Which of 13 crystals of space group R-3m that contain oxygen has a band gap of 0.77 eV, within 0.10 eV? To answer this, LDA (VWN) calculations in FLEUR were run for one candidate at a time. Structure relaxation had been done earlier with PBE. For all candidates, the mean atomic mass was known beforehand:

| candidate | mean atomic mass (u) |
|---|---|
| HfNbO4 | 55.9 |
| AuAsO2 | 76.0 |
| NbGeO4 | 38.3 |
| InCuO2 | 52.6 |
| NaInO2 | 42.5 |
| Li2NbCo3O8 | 29.4 |
| Mg2Zn3O5 | 32.5 |
| LiGaO2 | 27.2 |
| CoAgO2 | 49.7 |
| AuSbO2 | 87.7 |
| HfTaO4 | 70.6 |
| LiCoO2 | 24.5 |
| KScO2 | 29.0 |

For crystals of space group R-3m that contain oxygen, earlier results indicated that the band gap was mostly smaller when the mean atomic mass was higher. Candidates were picked on that basis. For HfNbO4, the first candidate, the result was 0.00 eV. Since the value fell short of the target, NaInO2 was chosen for its lower mean atomic mass of 42.5 u. Its result was 0.76 eV. With this result inside the tolerance, the crystal was identified and no further candidates were examined. The search used two runs.